The aim is to find, among 10 crystals of three elements, one with an electronic permittivity of 3.81 within 0.30. Candidates are calculated one at a time with PBEsol in VASP 6.6.1. From earlier calculations, the candidates have the following values of band gap.

```
candidate,structure,band gap (eV)
HfGe3O8,P2/m,1.518
Zn2FeH6,Fm-3m,2.032
AlGa4P5,R3m,1.446
K4H3Br,Pm-3m,3.131
ZnSiO3,Imm2,2.506
ZnPbSe2,P6_3mc,0.795
Sr3AsCl3,Pm-3m,1.482
K2HBr,P4/mmm,3.109
TiCoP,half-Heusler,1.399
CsAgO,I4/mmm,1.416
```

Within crystals of three elements, earlier data show that crystals with a larger band gap mostly have a lower electronic permittivity. This is used to direct the search.

The first candidate is TiCoP, whose electronic permittivity comes out as 18.11. The value lies above the target. The next candidate has a larger band gap: K4H3Br, at 3.131 eV, which gives 2.76. The last two results, joined by a straight line, point to a band gap near 3.013 eV. The closest remaining candidate, K2HBr (3.109 eV), gives 2.70. Contrary to expectation, the result for K2HBr moved away from the target. This shows that the band gap alone is not decisive. The search proceeds. As the value is below the target, ZnSiO3 is tried next, having a smaller band gap (2.506 eV). It yields 4.08. This crystal is the one sought, and the search ends here.